**Determination of the pressure at which BAs (zinc blende) attains a target heat capacity at 300 K**

The pressure at which the heat capacity at 300 K of BAs (zinc blende) reaches 16.72 J/(K·mol of atoms), within 0.04 J/(K·mol of atoms), was sought by calculations at the PBEsol level with VASP. For this search, computations are limited to the settings 0, 3, 6, 9 and 12 GPa.

A first calculation was made at 12 GPa, yielding 16.30 J/(K·mol of atoms). A value below the target was obtained in the first run, which used a setting at one end of the range. The search is therefore continued on the one remaining side, with 6 GPa. The result is 16.71 J/(K·mol of atoms). The tolerance is met, and the search is concluded with two runs in total.